In this exercise we ask at which biaxial strain in the (0001) plane the band gap of Na2HCl (R-3m) reaches 4.705 eV, within 0.007 eV. We answer the question with r2SCAN calculations in GPAW 26.7.0. The calculations in this exercise can only be run at the following settings: -2.4, -1.6, -0.8 and 0 %.

The first calculation, at 0 %, yields 4.615 eV. Run one took an extreme setting and fell short. Settings on one side are all that is left. Trying −0.8 % gives 4.652 eV. The linear estimate based on the last two runs is about −1.95 %. Since −1.6 % is the nearest setting we have, we run there and find 4.688 eV. Since the last step helped but fell short, we take a further step to −2.4 %. The result is 4.725 eV. No available setting meets the target of 4.705 eV. It lies between the results for the neighbouring settings −2.4 % and −1.6 %, yet both miss it by more than the tolerance allows. Of these, −1.6 % comes closest with 4.688 eV, while linear interpolation between them places the target at roughly −1.97 %.